Among 13 films with (110) faces, a crystal with an ionisation energy of 9.6 eV, within 0.2 eV, is sought. The candidates are calculated individually with PBE0@PBE in GPAW. The crystal structures had been relaxed beforehand with PBE. Values of the band gap, known from earlier calculations, are listed for all candidates below.

\begin{tabular}{lrrr}
\hline
candidate & crystal structure & film & band gap (eV) \\
\hline
LiPS3(110) & C2/m & 22.5 Å & 3.77 \\
Ga5Sb3P2(110) & – & 11 Å, P at the surface & 1.30 \\
TaAlO4(110) & C2/m & 10.9 Å & 6.39 \\
SnS(110) & Pnma & 7.6 Å & 2.26 \\
CdTe(110) & zinc blende & 7.0 Å & 2.83 \\
GaInN2(110) & I-42d & 6.8 Å & 2.26 \\
ZnO(110) & zinc blende & 8.2 Å & 3.56 \\
Cs2GeF6(110) & Fm-3m & 13.0 Å & 8.87 \\
Y2Si2O7(110) & C2/m & 10.8 Å & 6.63 \\
K3Na2Cl5(110) & – & 11 Å, Na at the surface & 5.98 \\
Pb6Te2SeS3(110) & P2/m & 3.8 Å & 1.68 \\
InAs(110) & – & 13 Å, As at the surface & 1.47 \\
Na2HgO2(110) & I4/mmm & 9.8 Å & 4.19 \\
\hline
\end{tabular}

For films with (110) faces, previous results indicate that the ionisation energy is mostly higher where the band gap is larger. The choice of candidates is guided accordingly.

LiPS3(110) is calculated first. Its ionisation energy is 7.5 eV. The result is too low, so a crystal with a larger band gap is taken next: Y2Si2O7(110), with a band gap of 6.63 eV. It gives 8.0 eV. The last value being too low, Cs2GeF6(110) follows, with a larger band gap of 8.87 eV. It returns 10.3 eV. Result: no crystal found. Judging by the results so far and the rule that guided the search, the band gap of the sought crystal is expected to lie between 6.63 eV and 8.87 eV. No untried candidate lies in this interval. The closest result was 10.3 eV, for Cs2GeF6(110).